This search asks which of 10 crystals of space group Amm2 has a Debye temperature of 211.7 K to within 20.0 K. Candidates are calculated one by one with PET-OMAD-S, using UPET. Here are the volumes per atom of the candidates, from calculations done before.

```
candidate	volume per atom (Å³)
Ti10SiGe5	15.556
InAuSn	23.996
TiVB2	9.574
YSc2In2N5	12.422
Zr3HfSi8	16.199
Y3Mg3Ag2Hg	22.821
TaW3N4	10.248
Cu8SbAs3	14.262
K4Ag2AsP	28.083
Ta3WMo2	16.453
```

Earlier results for crystals of space group Amm2 show that those with a larger volume per atom mostly have a lower Debye temperature. This guides the choice of candidates. We start with TiVB2, which gives 921.7 K. Too high, so we pick a larger volume per atom. For K4Ag2AsP, with 28.083 Å³, we get 206.4 K. So this is the crystal that matches the target of 211.7 K, and the search ends.